This section reports on a search for the biaxial strain in the (001) plane at which LiGaCo2O4 (C2/m) attains a volume per atom of 9.420 Å³, with a tolerance of 0.010 Å³. All runs use PBEsol in the unnamed code. The runs are restricted to 0, +1, +2 and +3 %, and no other settings are available.

The initial run was made at +3 % and produced 9.713 Å³. Because stretching a crystal usually gives it more volume, a value that is too high indicates which side of the range to pursue. The run at +1 % was chosen on that basis and yields 9.533 Å³. A linear estimate from the last two results places the target at about -0.3 %. The run was made at 0 %, the closest setting available, and yielded 9.415 Å³. The target of 9.420 Å³ is thus reached at 0 %, where the value is 9.415 Å³.